## Search among crystals of space group P3m1 that contain sulfur for a specified band gap

From a set of 10 crystals of space group P3m1 that contain sulfur, a crystal with a band gap of 0.946 eV (tolerance 0.050 eV) is sought. The calculations are carried out with PBE in GPAW, for one candidate at a time. The table below shows the formation energy of each candidate, as obtained in earlier calculations.

```json
[
  {"candidate": "K2Sn2CS", "formation energy (eV/atom)": 0.12},
  {"candidate": "GaCuSeS", "formation energy (eV/atom)": -0.41},
  {"candidate": "Mg5Zn3SeS7", "formation energy (eV/atom)": -1.17},
  {"candidate": "Cd6Te2SeS3", "formation energy (eV/atom)": -0.55},
  {"candidate": "Zn6Te2SeS3", "formation energy (eV/atom)": -0.63},
  {"candidate": "Mg2Pb4SeS5", "formation energy (eV/atom)": -0.69},
  {"candidate": "MgZn2HgS4", "formation energy (eV/atom)": -0.79},
  {"candidate": "CdNiS2", "formation energy (eV/atom)": -0.33},
  {"candidate": "Mg2Zn2TeS3", "formation energy (eV/atom)": -0.92},
  {"candidate": "BeCd3Se2S2", "formation energy (eV/atom)": -0.61}
]
```

Among crystals of space group P3m1 that contain sulfur, earlier results indicate that a higher formation energy mostly goes with a smaller band gap. The choice of candidates follows this trend.

Calculated first, CdNiS2 gives a band gap of 0.000 eV. This lies below the target. With its lower formation energy of -0.79 eV/atom, MgZn2HgS4 is calculated next and gives 0.966 eV. This lies within the tolerance around the target of 0.946 eV, so this crystal is the one sought. The search required two runs.